This search covers 10 crystals that contain calcium. The target is a shear modulus of 13.8 GPa, with a tolerance of 2.0 GPa, and I calculate the candidates singly with PBE in VASP. Earlier calculations already provide the volume per atom of each candidate. I list these values here.

```
candidate           structure  volume per atom (Å³)
CaF2                 fluorite                  14.0
CaLiInF6                P-31c                  13.9
Cs2Ca2BrCl5            I4/mmm                  33.6
Ca2CrWO8                I-4m2                  14.9
Ca3ZnO4                 Pm-3m                  13.3
CaAs2O6                 P-31m                  12.0
Ca3SnO                  Pm-3m                  22.8
CaTaO3       cubic perovskite                  13.0
SrCa3              Cu3Au type                  45.2
SrCaHf2O6                Cmmm                  13.6
```

I used a trend from earlier results for crystals that contain calcium. Those with a larger volume per atom mostly have a lower shear modulus.

First I calculated CaAs2O6, and the shear modulus is 63.4 GPa. Since the result is too high, I moved to Cs2Ca2BrCl5, whose volume per atom is larger at 33.6 Å³. The result is 13.0 GPa. This crystal meets the target of 13.8 GPa, and I stopped the search here.